The task is to find, among 13 crystals of three elements, one with a band gap of 1.266 eV ± 0.200 eV. The candidates are calculated one after another with DD-r2SCANH in VASP. The crystal structures were relaxed beforehand with r2SCAN+rVV10.

The mean atomic mass of each candidate is known beforehand. The values are:

| candidate | structure | mean atomic mass (u) |
|---|---|---|
| MgBeC4 | Cmmm | 14 |
| Ga2BN3 | Amm2 | 32 |
| Ge2SeS | Pmc2_1 | 64 |
| SnHCl2 | P2_1/c | 48 |
| HCCl2 | P2_1/c | 21 |
| ZnH6C2 | P2_1/c | 11 |
| MgSn3O4 | Amm2 | 56 |
| ZnSn3O4 | Amm2 | 61 |
| W3Te5S | Cm | 136 |
| Ga5BN6 | P-62m | 37 |
| Pb3Te2Se | P-3m1 | 159 |
| Pb2SeS | P4mm | 131 |
| GaB2N3 | Amm2 | 22 |

For crystals of three elements, earlier results suggest that a higher mean atomic mass usually comes with a smaller band gap, so the choice follows that trend.

We start with Pb3Te2Se, which gives 1.020 eV.

The value is too low. Moving to a lower mean atomic mass, we calculate W3Te5S, whose mean atomic mass is 136 u, and obtain 1.274 eV.

The search ends here after two runs: this crystal meets the target.